## Picking one of the crystals that contain zinc by its band gap

Which of 13 crystals that contain zinc has a band gap of 2.83 eV, within 0.10 eV? To find out, I calculated the band gap for one candidate at a time. I used revTPSS in VASP 6.6.1. The atomic positions and cells were relaxed with r2SCAN beforehand. For all candidates, the mean atomic mass is already available. The following table lists it.

| candidate | structure | mean atomic mass (u) |
|---|---|---|
| Zn2AsHO5 | P-1 | 31.85 |
| ZnS | zinc blende | 48.72 |
| ZnCd2Te3 | Imm2 | 112.17 |
| Ca3ZnO4 | Cmmm | 31.20 |
| ZnPb2Te2Se | P3m1 | 135.66 |
| Zn2CdTe2Se | Cm | 96.22 |
| Mg4ZnO5 | I4/mmm | 24.26 |
| ZnS | P6_3mc | 48.72 |
| ZnSn2PbO6 | R3 | 60.60 |
| ZnCd5O6 | P2/m | 60.29 |
| Zn4SiSnO8 | F-43m | 38.31 |
| Zn2AlGa3O8 | R-3m | 35.35 |
| ZnSnAsP | I2_12_12_1 | 72.50 |

The choice of candidate follows earlier results. For crystals that contain zinc, the band gap mostly falls as the mean atomic mass rises. The search begins with ZnPb2Te2Se. Its band gap is 0.56 eV. Since the value is too low, the search moves to a lower mean atomic mass. The next candidate is ZnSn2PbO6, with 60.60 u. It gives 0.98 eV. This is too low. The next choice is Mg4ZnO5, which has a lower mean atomic mass of 24.26 u. Its result is 2.82 eV. This crystal meets the target. No further candidates need to be checked.